This section searches 12 crystals of space group Pm for a band gap of 3.063 eV within 0.100 eV, calculating one candidate after another with HSE06 in VASP. The geometries were taken from a prior relaxation with r2SCAN.

For every candidate the mean atomic mass is available in advance:

| candidate | mean atomic mass (u) |
|---|---|
| AlGa7C6 | 41.94 |
| Ti3SiO8 | 24.97 |
| HfTi2Pb3O9 | 69.32 |
| TiSi2GeO8 | 25.39 |
| TaNbV2O10 | 38.27 |
| Ga2In3Tl3C6 | 83.51 |
| In4TeS3 | 85.38 |
| ZrTi3Si3Ge | 48.96 |
| AlIn2Sb3 | 103.65 |
| In2AsP | 83.88 |
| In3Tl5C6 | 102.74 |
| Mg2ZnNiO4 | 29.58 |

In earlier results for crystals of space group Pm, the band gap mostly falls as the mean atomic mass rises: a higher mean atomic mass goes with a smaller band gap. The candidates are chosen accordingly.

Calculation begins with In2AsP, which gives 0.900 eV. The result falls short of the target. The next candidate has a lower mean atomic mass: TaNbV2O10 (38.27 u), giving 3.117 eV. With this result the crystal matches the target of 3.063 eV within the tolerance, and the search stops.